At which biaxial strain in the (0001) plane does the band gap of AlBN2 (R3m) reach 3.221 eV, within 0.040 eV? Calculations with MS2 in VASP 6.6.1 answer this. For this question the available settings are -1.5, 0, +1.5 and +3 %, and the answer must be drawn from among them.

At +1.5 %, the starting point, the result is 3.402 eV.

That lies above the target, but from one point we cannot yet tell the direction. A second run at +3 % gives 3.457 eV.

The step was in the wrong direction. A run on the other side, at 0 %, gives 3.293 eV.

The last two runs, joined by a straight line, point to roughly −1.3 %. At −1.5 %, the nearest available setting, the result is 3.117 eV.

Between the results for −1.5 % and 0 %, which are neighbours among the available settings, lies the target of 3.221 eV. Neither result falls within the tolerance, so no setting satisfies the search. The nearer is 0 %, giving 3.293 eV, and a straight line between the two results would reach the target at about −0.6 %.